We wish to determine the strain along a shortest lattice vector under uniaxial stress that brings the film height of GeSb2Te4 (single layer) to 10.790 Å, to within 0.006 Å. The calculations are made in GPAW with PBE. The calculations can be carried out only at the following settings: -1, 0, +1 and +2 %.

Our starting point is 0 %, which gives 10.862 Å. Because the value is too high and one run gives no sense of direction, we make a second run, at -1 %. This gives 10.900 Å.

If we draw a straight line through the last two runs, it meets the target at roughly +1.9 %. We therefore take the nearest available setting, +2 %, and obtain 10.788 Å. This lies within the tolerance, and we stop the search at this point.